### Search for the strain along [001] under uniaxial stress that gives Be4CdTe5 (I-4m2) the wanted minimum direct gap

Here the question is at what strain along [001] under uniaxial stress the minimum direct gap of Be4CdTe5 (I-4m2) comes to 2.66 eV within 0.01 eV, and it is answered by HISS calculations run in the unnamed code. Runs are restricted to -1.6, -0.8, 0, +0.8 and +1.6 %.

A value of 2.73 eV is obtained in the first run, at 0 %.

Because the value is too high and one point alone gives no direction, the next run is placed at -1.6 %. It yields 2.66 eV. With this value inside the tolerance, the search is complete.